# Matching a wanted minimum direct gap among crystals of space group P4/nmm

The task: find among 11 crystals of space group P4/nmm one whose minimum direct gap is 1.61 eV, within 0.05 eV. I worked through the candidates one at a time with r2SCAN+rVV10 in VASP 6.6.1. The atomic positions and cells had been relaxed with r2SCAN before I ran these calculations. The table gives the mean atomic mass of each candidate, which I knew beforehand:

| candidate | mean atomic mass (u) |
|---|---|
| BaCdSbF | 98 |
| NaMgSb | 56 |
| LaCuTeO | 87 |
| BaCdAsF | 86 |
| Sn2SeS | 87 |
| NaCdSb | 86 |
| KMgBi | 91 |
| Pb2SeS | 131 |
| LaCuSO | 63 |
| Ge2SeS | 64 |
| LaCuSeO | 74 |

To pick the next candidate, I leaned on a pattern seen in earlier results for crystals of space group P4/nmm: where the mean atomic mass is higher, the minimum direct gap is mostly smaller.

The search opens with Pb2SeS, whose minimum direct gap turns out to be 0.60 eV. The value is too low, so the next candidate has a lower mean atomic mass: KMgBi, at 91 u, giving 0.90 eV. The result is below the target, so I picked Ge2SeS, whose mean atomic mass is lower at 64 u. It gives 0.71 eV. With Ge2SeS, the value went the wrong way despite the rule of thumb. Clearly the mean atomic mass is not the whole story, and the search continues. Since the value is too low, I chose NaMgSb, with a mean atomic mass of 56 u, which is lower. The result is 1.60 eV. This crystal fits the target of 1.61 eV, and I stopped there after four runs.